The workflow varies the biaxial strain in the (001) plane for SrNb2PbO6 (P4/mmm). It stops when the calculated in-plane stress is within 0.800 GPa of 6.398 GPa. All runs use PET-OMAD-S in UPET 0.3.1. The available settings are limited to -2.4, -1.2, +1.2 and +2.4 %.

Run one uses +1.2 %. It yields 4.423 GPa.

The value so far is too low. Since more stretching needs more tensile stress, the next setting is taken from the side this points to. That setting is +2.4 %. It gives 8.478 GPa. No available setting meets the tolerance. The neighbouring settings +1.2 % and +2.4 % give results on either side of 6.398 GPa. Of the two, +1.2 % comes closest, with 4.423 GPa. Linear interpolation places the target near +1.8 %.